Which share of In replaced by Al gives InN (wurtzite) a lattice parameter c of 5.03 Å, within 0.04 Å? Each run is a MACE-MPA-0 calculation in MACE. Calculations can be done at 0, 16.7, 66.7, 83.3 and 100 % only.

Starting at 16.7 %, the result is 5.65 Å. Above target. To find the direction, a second run at 66.7 %: 5.24 Å. A straight line through the last two runs reaches the target at about 92 %. Nearest available setting: 100 %, giving 5.03 Å. This meets the target within the tolerance, and no further runs are needed.